The formation energy of crystals of three elements and a search for a set value

Goal: a formation energy of −0.9599 eV/atom, within 0.0600 eV/atom, among 9 crystals of three elements. Candidates are calculated singly with r2SCAN in the unnamed code.

The table below lists the mean atomic mass of every candidate, known beforehand.

| candidate | structure | mean atomic mass (u) |
|---|---|---|
| Al5CoRu4 | P4/mmm | 59.8 |
| Ge2CO6 | C2 | 28.1 |
| Co2PtO4 | Imma | 53.8 |
| AgAuSn8 | C222 | 125.5 |
| B2PN | Cm | 16.7 |
| NiCuSn2 | P-3m1 | 89.9 |
| Hg2TeSe | I-42d | 151.9 |
| Na2SeO4 | Fddd | 27.0 |
| Hg5Te4Se | R3m | 159.2 |

Among crystals of three elements, a higher mean atomic mass mostly goes with a higher formation energy, as earlier results show. The search uses this to pick candidates.

First comes AgAuSn8, whose formation energy is 0.0888 eV/atom. Too high, so we move to a lower mean atomic mass. For Ge2CO6, with 28.1 u, the result is −1.4876 eV/atom. The linear estimate from the last two results places the target near a mean atomic mass of 60.7 u. The closest candidate left is Al5CoRu4 (59.8 u), which yields −0.6770 eV/atom. A straight line through the last two results puts the target at a mean atomic mass of about 48.7 u. Of the remaining candidates, Co2PtO4 comes nearest, at 53.8 u, and gives −0.9418 eV/atom. That meets the tolerance. The search ends here after four runs.